Finding the biaxial strain in the (001) plane that gives K2NaCl3 (I4/mmm) the minimum direct gap we want

Our task is to find the biaxial strain in the (001) plane at which K2NaCl3 (I4/mmm) has a minimum direct gap of 5.027 eV, within 0.007 eV. We shall do this by running PBE calculations in GPAW 26.7.0. Runs are possible at -3, -2, -1 and 0 %, and at no other settings in between or beyond these.

The first run, at 0 %, gives 4.878 eV.

As the first run was made at an end of the range and fell short, there is just one direction left to explore. Trying -1 % gives 4.929 eV.

Fitting a straight line to the last two runs puts the target at about -2.9 %. Running at the nearest available setting, -3 %, we obtain 5.027 eV.

This is near enough to 5.027 eV, so we stop after three runs.

The table below lists every run described above, in the order in which they were carried out.

| strain (%) | minimum direct gap (eV) |
|---|---|
| 0 | 4.878 |
| -1 | 4.929 |
| -3 | 5.027 |